We want the mean nearest-neighbour distance of Se (P3_221) to be 2.456 Å, within 0.001 Å, and vary the pressure to get there. The calculations use PBE+D3(BJ) in VASP 6.6.1. Possible runs are restricted to the settings 0, 0.5, 1 and 1.5 GPa.

The first run, at 0 GPa, gives 2.445 Å. Next run: 0.5 GPa, which gives 2.449 Å. It was chosen because the first run used a setting at one end of the range and gave too low a value, so all remaining candidates lie on one side. A straight line through the last two runs reaches the target at about 1.38 GPa. The nearest available setting is 1.5 GPa, which gives 2.456 Å. With this, the target 2.456 Å is met within the tolerance. The search is complete.